Finding the pressure that gives Al9Ru2 (P2_1/c) a chosen lattice parameter a

For Al9Ru2 (P2_1/c), we searched for the pressure at which the lattice parameter a equals 6.35 Å to within 0.01 Å, using PET-OMat-S as implemented in UPET 0.3.1. Only the settings 0, 1.5, 3 and 6 GPa are accessible in these calculations.

The search begins at 3 GPa, with a result of 6.28 Å. At this point the value is too low. It is known that pressure usually shortens the lattice parameters. Following this, we chose 0 GPa, which gives 6.35 Å. This is within the tolerance, so the search is complete.